For ScN (rock salt), the Debye temperature is to be brought to 770 K, within 20 K, by varying the share of Sc replaced by In. Calculations with LDA in SIESTA supply the values. Runs can be performed at 0, 25, 50, 75 and 100 % and at no other settings.

At 75 %, the starting point, the result is 549 K.

The result lies below the target. To learn which way to move, a second run is made at 100 %. It gives 507 K.

That step moved away from the target, so the search turns to 50 %, on the opposite side. The result is 628 K.

The last step went the right way but not far enough. The next run, at 25 %, gives 757 K.

The search ends here, after four runs. The result is within the tolerance.